A series of PBEsol calculations in VASP 6.6.1 was undertaken to establish the biaxial strain in the (100) plane at which the effective electron mass of AlGaIn2P4 (I-4) lies within 0.004 mₑ of 0.117 mₑ. The available settings are limited to -2, -1, 0, +1 and +2 %, and calculations at intermediate values are not possible.

The initial run was made at +2 % and produced 0.101 mₑ. The starting setting was the most extreme one available. Its value fell short of the target. Settings on the far side do not exist, so the search moved the other way. With +1 %, the value is 0.107 mₑ. On a straight-line estimate through the last two results, the target lies at about -0.7 %. The next run was therefore made at -1 %, the nearest possible setting, and gave 0.170 mₑ. Since the target falls between the values obtained at -1 % and +1 %, an intermediate setting, 0 %, was chosen next. The result was 0.118 mₑ. The search is therefore complete, having required four runs in total. If the runs are interpolated, 0.117 mₑ exactly is expected at approximately +0.09 %.